This search aims to find the strain along [11-20] under uniaxial stress at which ZnCdTeSe (P3m1) attains a volume per atom of 29.73 Å³, to within 0.01 Å³, using SevenNet-0 calculations in SevenNet. Because the runs could be performed only at -0.8, 0, +0.8 and +1.6 %, the search for the wanted value is restricted to these settings.

We begin at -0.8 %, which yields 29.65 Å³.

The value so far was too low. Because stretching a crystal usually gives it more volume, the next run used 0 %, which gave 29.73 Å³. This lies within the tolerance, so the search ends here.